Zinc vacancies: selection by defect formation energy

Which of 12 zinc vacancies has a defect formation energy of 2.571 eV, within 0.200 eV? Candidates are run in turn with PBEsol in the unnamed code. The outward shift of the neighbours of each candidate is known from earlier calculations and is listed below.

```
candidate,crystal structure,defect,mean outward shift of neighbours (Å)
Zn2SiO4,I-42d,"Zn vacancy, cell of 27 atoms",0.10
Mg2ZnCdO4,P3m1,"Zn vacancy, cell of 31 atoms",0.19
ZnGeO3,R-3,"Zn vacancy, cell of 39 atoms",0.06
Zn4SiSnO8,I-4,"Zn vacancy, cell of 27 atoms",0.10
MgZnTe2,R3m,"Zn vacancy (site 1 of 2), cell of 31 atoms",-0.11
Zn2Cd3TeS4,I-4m2,"Zn vacancy, cell of 29 atoms",0.03
Zn2CdO3,P6_3mc,"Zn vacancy (site 1 of 2), cell of 47 atoms",0.18
Zn3TeSeS,P3m1,"Zn vacancy (next to 1 S and 3 Se), cell of 35 atoms",-0.10
Zn3HgS4,Pm,"Zn vacancy (site 3 of 3), +2% biaxial strain in the (010) plane, cell of 31 atoms",-0.01
Zn2InCuSe4,I-42m,"Zn vacancy, cell of 31 atoms",-0.15
K4ZnP2,R-3m,"Zn vacancy, +1% biaxial strain in the (0001) plane, cell of 27 atoms",-1.01
Zn2BiSbO6,R-3,"Zn vacancy, cell of 39 atoms",0.16
```

Among zinc vacancies, a larger outward shift of the neighbours has mostly gone with a higher defect formation energy in earlier results, and the search uses this to choose the next candidate.

First candidate: the Zn vacancy in Zn3HgS4. Calculated defect formation energy: 3.769 eV. The result is too high. The Zn vacancy in Zn2InCuSe4, with a smaller outward shift of the neighbours (-0.15 Å), follows and gives 2.223 eV. A straight line through the last two results puts the target at an outward shift of the neighbours of about -0.12 Å. Of the remaining candidates, the Zn vacancy in MgZnTe2 (-0.11 Å) is nearest. It gives 2.581 eV. This is the crystal that was looked for, and the search ends.